We want to know at what pressure the volume per atom of Cu3Au (Cu3Au type) comes to 12.1 Å³, give or take 0.1 Å³. To find out, we run r2SCAN in the unnamed code. You can pick from 0, 5, 10, 15 and 20 GPa, and no other settings are possible for the runs.

At 0 GPa, our first calculation gives 13.0 Å³. It helps to remember that pressure lowers the volume per atom. Our value is too high, so 5 GPa is the next setting on the right side, and it gives 12.6 Å³. The linear estimate from the last two runs is about 11.2 GPa. At 10 GPa, the nearest available setting, we get 12.3 Å³. Drawing a straight line through the last two results, the target lies near 13.3 GPa. The nearest available setting, 15 GPa, gives 12.1 Å³. This is within the tolerance of the target, so the search stops here.